A search was made among 10 crystals of three elements for a minimum direct gap of 1.347 eV, within 0.100 eV, with each candidate calculated in turn using LDA in SIESTA 5.4.2. Before these calculations, the structures were relaxed with PBEsol. For all candidates, the mean atomic mass was available beforehand. The values are listed below.

| candidate | structure | mean atomic mass (u) |
|---|---|---|
| Al2AsP | R3m | 39.96 |
| HfSnO4 | Pmmm | 60.20 |
| Y2Si2O7 | C2/m | 31.45 |
| Rb2AgSb | Cmcm | 100.14 |
| ZrSiO4 | I4_1/amd | 30.55 |
| MgGeO3 | C2/c | 28.99 |
| ScNiSb | half-Heusler | 75.14 |
| SiGeO4 | I-4m2 | 27.45 |
| Al5As4P | I-4m2 | 46.56 |
| Si3GeO8 | P2/m | 23.74 |

Earlier results for crystals of three elements showed that those with a higher mean atomic mass mostly had a smaller minimum direct gap, and this guided the choice of candidates. The first calculation, for Si3GeO8, yielded 3.641 eV. Being too high, the result led to the choice of ScNiSb, a crystal with a higher mean atomic mass of 75.14 u, which yielded 1.323 eV. The crystal was therefore the one sought, and the search concluded.